We want the biaxial strain in the (0001) plane that brings the density of GaAlSb2 (R3m) to 4.736 g/cm³, give or take 0.010 g/cm³. Calculations with PBEsol, run in VASP, are used to find it. The set-up allows -1, 0, +1 and +2 % only, so any answer has to come from one of these.

Starting at 0 %, the result is 4.877 g/cm³. Because stretching a crystal usually lowers its density, and the current value is too high, +1 % is the setting to try next. It gives 4.806 g/cm³. On a straight line through the last two results, the target would lie at about +2.0 %. The nearest setting to hand is +2 %. It gives 4.737 g/cm³. That is within the tolerance of the target, so the search stops here after three runs.